**Search over thickness of a film with (110) faces for a target band gap of Sc4AlN5 (I4/m)**

The question addressed is at which thickness of a film with (110) faces the band gap of Sc4AlN5 (I4/m) reaches 0.74 eV, within 0.05 eV. This is answered by PBEsol calculations in Quantum ESPRESSO. Runs are possible at 4.9, 9.8, 14.7 and 19.6 Å and at no other settings.

A first run was made at 19.6 Å, giving 0.39 eV. The first run was made at an end of the available range, and the value obtained was too low. Only settings on one side therefore remain, and 9.8 Å is used next. A value of 0.73 eV is obtained. The result lies within the tolerance of the target, and no further runs are made. In total, two runs were required.